We look for the strain along [0001] under uniaxial stress at which B2SbAs (R3m) has a volume per atom of 16.194 Å³ (to within 0.020 Å³), using optB88-vdW in VASP. Runs can be performed at -2, -1, 0, +1 and +2 %, but not at any intermediate setting.

A first run at −2 % gives 16.062 Å³.

The result so far is too low. Since stretching a crystal usually gives it more volume, we move to 0 %, which gives 16.304 Å³.

Drawing a straight line through the latest two points puts the target near −0.9 %. At −1 %, the closest setting, the result is 16.181 Å³.

The run at −1 % gives 16.181 Å³ and meets the target, so the search ends after three runs.